Exercise: at which strain along [001] under uniaxial stress does the volume per atom of In2Co (Fddd) reach 17.66 Å³, within 0.01 Å³? We answer this with PBEsol calculations in the unnamed code. Consider only -1.5, -0.75, 0, +0.75 and +1.5 %, since runs at any other setting are not possible here.

At -1.5 %, the calculation yields 17.53 Å³.

The value so far is too low. Since stretching a crystal usually gives it more volume, the next setting is 0 %. It gives 17.66 Å³.

This lies within the tolerance, and the search ends.